Problem: which of 15 crystals of three elements has a Young's modulus of 81.7 GPa within 10.0 GPa? The Young's modulus is calculated one candidate at a time with PET-MAD-S 1.6 in UPET.

Known volume per atom of the candidates (earlier calculations):

```
candidate,structure,volume per atom (Å³)
AlCuRu2,Heusler,13.0
GeSn2Pb,Pmm2,33.9
In4Sb3As,P-4m2,33.2
GaAl3N4,Pm,10.7
Zr3Si3N8,R3,11.7
K2MgF4,I4/mmm,14.7
ZrHfN2,P4/mmm,11.9
HfVB2,Pmc2_1,11.0
AlInAs2,P3m1,25.6
NaSrSb,P-62m,31.7
TaNbC2,Cm,11.2
TaNbC2,Imma,11.2
TiAl2Cu,P3m1,15.1
Mg4V2O9,P-3c1,9.9
Na2ClF,P4/mmm,17.9
```

Among crystals of three elements, a larger volume per atom has in earlier results mostly gone with a lower Young's modulus. The choice of candidates follows this rule.

1. TaNbC2 (Cm) is calculated first. Its Young's modulus is 331.7 GPa.
2. The result exceeds the target. The next candidate has a larger volume per atom: AlInAs2 (25.6 Å³), giving 81.0 GPa.

The tolerance is met, and this crystal is the one looked for. The search took two runs.